### Worked solution: matching the uniaxial stress of MnAlNi2 (Heusler) by choice of strain along [001] under uniaxial stress

I want the strain along [001] under uniaxial stress at which MnAlNi2 (Heusler) has a uniaxial stress of -0.74 GPa, to within 0.10 GPa. To find it, I run PBEsol calculations in VASP. For the calculations, I am limited to -3, -1.5, +1.5 and +3 %.

At +3 % I obtain 0.85 GPa.

With the value too high, I use the fact that more stretching needs more tensile stress and pick -1.5 % next. This gives -0.70 GPa. I am now within the tolerance of the target and stop after two runs.